Among 11 films that contain nickel, we look for a net spin moment per atom of 1.1 μB, within 0.1 μB. Calculations with PBE in Quantum ESPRESSO 7.5 handle one candidate at a time.

Each candidate's mean nearest-neighbour distance is already known from past calculations. The table gathers them in one place.

```
candidate       crystal structure                     film  mean nearest-neighbour distance (Å)
Fe2NiPt(110)                 Pmmm                    4.3 Å                                 2.46
Fe3Ni2(110)                I4/mmm                    7.1 Å                                 2.47
NiCu(110)               CsCl type                   10.0 Å                                 2.43
CoNiPt2(110)                 Pmmm                    8.7 Å                                 2.59
BaCoNiAs2(100)              I-4m2                    8.1 Å                                 2.51
MnInNi2(110)              Heusler                    6.4 Å                                 2.54
Fe3Co2Ni(110)              P4/mmm                    6.1 Å                                 2.41
Ni2Pt3(001)                     –  10 Å, Ni at the surface                                 2.60
Fe2NiO3(001)               I4/mmm                    6.5 Å                                 2.08
MnAlNi(11-20)            P6_3/mmc                    8.3 Å                                 2.45
NiPt2Mo(100)                    –   9 Å, Ni at the surface                                 2.61
```

For films that contain nickel, the mean nearest-neighbour distance and the net spin moment per atom tend to move in opposite directions. Earlier results show that a larger mean nearest-neighbour distance mostly means a smaller net spin moment per atom. The search follows that hint.

1. The search opens with Fe2NiO3(001). Its net spin moment per atom is 1.7 μB.
2. That is too high, so the next candidate should have a larger mean nearest-neighbour distance. The choice is Fe3Co2Ni(110), whose mean nearest-neighbour distance is 2.41 Å. It gives 2.2 μB.
3. Against expectation, the result for Fe3Co2Ni(110) drifts away from the target. So the mean nearest-neighbour distance is only part of the picture. The search carries on. To bring the value down, we pick NiPt2Mo(100), whose mean nearest-neighbour distance of 2.61 Å is larger. This yields 0.0 μB.
4. A straight line through the last two results puts the target at a mean nearest-neighbour distance of about 2.51 Å. Of the candidates left, BaCoNiAs2(100) comes nearest, at 2.51 Å. It gives 0.0 μB.
5. This is below the target. A candidate with a smaller mean nearest-neighbour distance should help, and MnAlNi(11-20) has one, at 2.45 Å. Its result is 1.1 μB.

That makes this crystal the answer. It took five runs to find it.